Calculations with SevenNet-l3i5 in SevenNet were used to find the biaxial strain in the (001) plane that brings the mean nearest-neighbour distance of CdGeH2O4 (Pm) to 1.4122 Å within 0.0009 Å. The computed settings are restricted to -3, -2, -1 and 0 %.

The first run, at 0 %, gives 1.4138 Å. Because stretching a crystal usually moves its atoms apart and the present value is too high, setting -2 % was taken next. It gave 1.4054 Å. The runs at -2 % and 0 % lie on either side of the target. The intermediate setting -1 % gives 1.4094 Å. Neither -1 % nor 0 %, which are neighbouring settings, gives a result within the tolerance of the target, although the target of 1.4122 Å lies between their results. The closer of the two is 0 %, at 1.4138 Å. The target would be reached at about -0.4 % on a straight line between them.